At which biaxial strain in the (111) plane does the minimum optical phonon frequency of AlN (rock salt) equal 443.3 cm⁻¹, within 5.0 cm⁻¹? PBEsol calculations in VASP 6.6.1 are used to answer this. Runs are available at -2, -1, +1 and +2 % and at no intermediate or further settings.

The first calculation is done at -2 % and gives 508.9 cm⁻¹. The first run used a setting at one end of the available range, and the result was too high. Only settings on one side are therefore left, and -1 % was run next. It gave 487.2 cm⁻¹. A linear estimate from the last two results gives about +1.0 %. The closest setting that can be used is +1 %, and it gives 442.4 cm⁻¹. This meets the target within the tolerance. The search stops here, with three runs made in total.